The task is to find, among 10 crystals of two elements, one with a band gap of 2.097 eV, within 0.100 eV. Candidates are calculated one after another with WC in GPAW. The atomic positions and cell shapes had already been relaxed with PBEsol, not with the method used for these calculations.

The mean atomic mass of each candidate is already known and is listed below.

```
candidate	structure	mean atomic mass (u)
Ge9C	Cm	66.6
Pd5Pt3	I4/mmm	139.7
Ge3N4	Fd-3m	39.1
CdS	wurtzite	72.2
SO2	P4_12_12	21.4
NiGe	Pnma	65.7
FeCo	Cmmm	57.4
Mg3Sb2	P-3m1	63.3
SiO2	P4_12_12	20.0
CoO	R-3m	37.5
```

Among crystals of two elements, a higher mean atomic mass has mostly gone with a smaller band gap in earlier results. This guides which candidate to try next.

The first candidate is Pd5Pt3, and its band gap comes out as 0.000 eV.

Because the last result is too low, the next choice is CdS, a crystal with a lower mean atomic mass (72.2 u). It gives 1.067 eV.

Since the result is below the target, the next candidate should have a lower mean atomic mass. We choose FeCo (57.4 u), which gives 0.000 eV.

FeCo does not follow the rule of thumb, since its result lies further from the target. So the mean atomic mass is not all that counts, and the search continues. Since the result is below the target, the next candidate should have a lower mean atomic mass. We choose SiO2 (20.0 u), which gives 5.707 eV.

A linear estimate from the last two results places the target near a mean atomic mass of 43.7 u. The nearest remaining candidate is Ge3N4 (39.1 u), which yields 2.071 eV.

That is within the tolerance, so the search ends with this crystal.